# Search for the biaxial strain in the (001) plane that sets the volume per atom of AlInAsP (Pmm2)

Using PW91 in GPAW 26.7.0, runs at several settings of the biaxial strain in the (001) plane are made until the volume per atom of AlInAsP (Pmm2) lies within 0.040 Å³ of 24.882 Å³. The available settings are limited to -1.5, -0.75, 0, +0.75 and +1.5 %.

We start at 0 %, which gives 24.707 Å³. So far the value is too low. The next setting, +1.5 %, is chosen on the side indicated by the fact that stretching a crystal usually gives it more volume, and it gives 25.056 Å³. Drawing a straight line through the last two results gives about +0.75 % for the target. We use +0.75 %, the nearest available setting, and obtain 24.885 Å³. The result lies within the tolerance, so the search stops here.